Here we search 10 films that contain oxygen for an ionisation energy of 7.87 eV, allowing 0.10 eV. The calculations use PBEsol in the unnamed code and treat one candidate at a time. From earlier calculations, the band gap of each candidate is already known. The values are listed below.

```
candidate          crystal structure                     film  band gap (eV)
Gd2O3(0001)                    P-3m1                   11.7 Å            3.0
Cs2O(001)                       Pnnm                   10.5 Å            0.4
AlCuO2(10-10)               P6_3/mmc                    9.9 Å            1.5
Si2N2O(010)                        –    8 Å, N at the surface            3.0
LiAlO2(11-20)                   R-3m                   14.0 Å            3.6
SiGeN2O(001)                    P2_1                    9.6 Å            2.7
HfSiO4(110)                 I4_1/amd                    9.3 Å            4.5
SnO2(010)                       Pbca                    4.8 Å            2.4
NaTaO3(11-20)                    R3c                    5.5 Å            3.9
Sc2InCu3O6(11-20)                  –  10 Å, In at the surface            1.0
```

Earlier results for films that contain oxygen show that those with a larger band gap mostly have a higher ionisation energy. We use this to guide the choice of candidates.

1. We start the search with LiAlO2(11-20) and obtain 5.84 eV.
2. The result is below the target. We therefore choose a candidate with a larger band gap, namely HfSiO4(110) at 4.5 eV, and obtain 7.91 eV.

This is close enough to the target, so we have found the crystal in question.